## Finding the share of Ca replaced by Sr that gives Ca (fcc) the maximum zone-centre vibration frequency I want

The aim is to locate the share of Ca replaced by Sr for which the maximum zone-centre vibration frequency of Ca (fcc) comes to 109.6 cm⁻¹ within 3.0 cm⁻¹, using PBEsol in Quantum ESPRESSO 7.5. Only 0, 25, 50, 75 and 100 % are available as settings for the runs.

A first calculation at 0 % comes out at 170.9 cm⁻¹. The first run used the setting at the very end of the range, and its result was too high, so the search continued with the settings on the only side left, beginning with 50 %. It gave 141.7 cm⁻¹. The last step went the right way but not far enough, so the next run is further on at 75 %, giving 125.6 cm⁻¹. Following a linear estimate based on the last two runs, the target lies near 100 %. The nearest available choice, 100 %, gives 108.3 cm⁻¹. That meets the target within the tolerance, so we can stop here.

Putting the runs together in the order they were made gives the following table.

| share replaced (%) | max. vibration at Γ (cm⁻¹) |
|---|---|
| 0 | 170.9 |
| 50 | 141.7 |
| 75 | 125.6 |
| 100 | 108.3 |